Which of 10 crystals of space group R3m that contain antimony has a band gap of 0.47 eV, within 0.07 eV? Candidates are calculated one at a time, using HSE06 in the unnamed code. These calculations start from structures relaxed with r2SCAN. For every candidate, the mean atomic mass is already known:

| candidate | mean atomic mass (u) |
|---|---|
| Ga4In3Sb7 | 105 |
| Al5Sb4As | 70 |
| AlSbO3 | 39 |
| Al7Sb2As2P3 | 48 |
| Al4SbAs2P | 51 |
| Ga5SbAsP3 | 64 |
| In4SbAs2P | 95 |
| Al3GaInSb5 | 87 |
| AlGa3InSb5 | 96 |
| ZnAlSbTe | 85 |

Among crystals of space group R3m that contain antimony, a higher mean atomic mass mostly goes with a smaller band gap. Earlier results show this. The choice of candidate follows it.

The opening candidate, ZnAlSbTe, yields 2.03 eV.

The result exceeds the target. So the search moves to a higher mean atomic mass, picking Ga4In3Sb7 (105 u). The result is 0.18 eV.

Fitting a straight line to the last two points gives a mean atomic mass of about 102 u. AlGa3InSb5, at 96 u, is the nearest match left. It yields 0.47 eV.

This crystal meets the target of 0.47 eV. The search stops.